Among 8 crystals of space group Amm2 that contain boron, I want the one whose density comes to 7.52 g/cm³ within 0.10 g/cm³. The density is calculated with PET-OMat-S in UPET 0.3.1, candidate by candidate. The mean atomic mass of each candidate, known before the search:

| candidate | mean atomic mass (u) |
|---|---|
| VCrB2 | 31.1 |
| VMnAl2B2 | 30.2 |
| FeNiB2 | 34.0 |
| V6BC3 | 35.2 |
| Mo6BC3 | 62.3 |
| Ti6BC3 | 33.4 |
| CuRuBC | 46.9 |
| GaInB6Sb8 | 76.5 |

In earlier results for crystals of space group Amm2 that contain boron, mean atomic masses and densities mostly rise together, a higher mean atomic mass with a higher density. That guides which candidate I try.

1. Run 1 is Ti6BC3, giving 5.08 g/cm³.
2. Since the value is too low, I pick Mo6BC3, whose mean atomic mass is higher at 62.3 u. Result: 9.26 g/cm³.
3. Drawing a straight line through the last two points, I expect the target near a mean atomic mass of 50.3 u. I take CuRuBC (46.9 u) and get 8.43 g/cm³.
4. That is above the target. I move to a lower mean atomic mass and take V6BC3 (35.2 u), which gives 6.28 g/cm³.

No match found. I made four runs in total. The data so far and the search rule suggest the crystal should have a mean atomic mass from 35.2 u to 46.9 u, but every candidate left untried falls outside that range. The closest was CuRuBC (8.43 g/cm³).